## Search over pressure for a set band gap in NaF (rock salt)

PBEsol calculations in VASP 6.6.1 are used to find the pressure that gives NaF (rock salt) a band gap of 6.46 eV. A result within 0.03 eV counts as a match. The choice of setting is limited to 0, 1.5, 3, 4.5 and 6 GPa.

First run: 6.18 eV at 0 GPa. An extreme setting was tried first. The value it gave was too low. Only one direction is left open. With 3 GPa, the value is 6.47 eV.

The result meets the target within the tolerance. No further runs are needed. Interpolation between the runs puts an exact value of 6.46 eV at about 2.90 GPa.